## A search over crystals of space group P3m1 for a chosen value of effective electron mass

The question is which of 9 crystals of space group P3m1 reaches an effective electron mass of 0.320 mₑ, within 0.010 mₑ. We answer it by calculating one candidate after the other with PBE in Quantum ESPRESSO. We did not relax the structures with the same method: that step had already been done with PBEsol.

The band gap of each candidate is known from earlier calculations and is listed below.

```
candidate   band gap (eV)
YScInN3              1.19
Zn4TeSe3             0.60
BeCd2Se3             1.01
B3AsPN               0.30
LuScO3               3.76
Y2GaBN4              0.80
Al2GaBN4             3.55
Mg4TeSe3             1.72
Mg2Cd4SeS5           1.04
```

To choose the next candidate, we use a trend seen in earlier results for crystals of space group P3m1: where the band gap is larger, the effective electron mass is mostly larger as well. Starting with BeCd2Se3, we obtain 0.110 mₑ. The value lies below the target. Moving to a larger band gap, we calculate Mg4TeSe3, whose band gap is 1.72 eV, and get 0.196 mₑ. Since we are below the target, we choose a crystal with a larger band gap. Al2GaBN4, at 3.55 eV, gives 0.325 mₑ. That is close enough to the target of 0.320 mₑ, so this crystal is our answer.